Target: a lattice parameter b of 4.25 Å for InAgSe2 (R-3m), within 0.01 Å. The setting varied is share of Se replaced by Te, and each run uses r2SCAN in the unnamed plane-wave code. Only the following settings can be calculated: 0, 16.7, 50, 83.3 and 100 %.

A first run at 0 % yields 3.97 Å. Because the opening run sat at an extreme of the range and fell short, the search can move in one direction only. 50 % is next and yields 4.13 Å.

By a linear estimate the target lies at about 88 %. The nearest setting is 83.3 %, and it returns 4.21 Å. A linear estimate from the last two runs puts the target near 100 %. The closest setting available, 100 %, gives 4.25 Å. The result is close enough to the target, and no further runs are needed.